# Picking a crystal by minimum direct gap from crystals of two elements

Question: which of the 12 crystals of two elements has a minimum direct gap of 0.709 eV, within 0.100 eV? I calculate the minimum direct gap with rSCAN in VASP 6.6.1, one candidate at a time.

Known mean atomic mass of each candidate:

```
candidate	mean atomic mass (u)
Na2Se (antifluorite)	42
PbS (rock salt)	120
MgO (rock salt)	20
Cu2O (Pn-3m)	48
ZrO2 (rutile)	41
RuAs2 (Pnnm)	84
YbH2 (Pnma)	58
SiGe (R-3m)	50
MgO (wurtzite)	20
HgF2 (fluorite)	80
GaN (wurtzite)	42
ZnO (zinc blende)	41
```

I go by a trend from earlier results for crystals of two elements: the ones with a higher mean atomic mass mostly have a smaller minimum direct gap.

For RuAs2, the first candidate, the minimum direct gap is 0.934 eV.

Too high, so next a crystal with a higher mean atomic mass: PbS, at 120 u. It gives 0.653 eV.

That is the one. I stop here.